The question is which shear strain between [1-100] and [11-20] brings the band gap of GeO2 (P3_121) to 4.201 eV within 0.004 eV. It is answered by runs with r2SCAN in the unnamed plane-wave code. Runs are possible only at 0, +2.25, +4.5 and +6.75 %.

The first run is at 0 % and gives 4.216 eV.

The first run used a setting at one end of the range. Its value was too high. Only settings on one side remain. The next run uses +2.25 %. It gives 4.203 eV. This matches the target of 4.201 eV within the tolerance. The search stops here.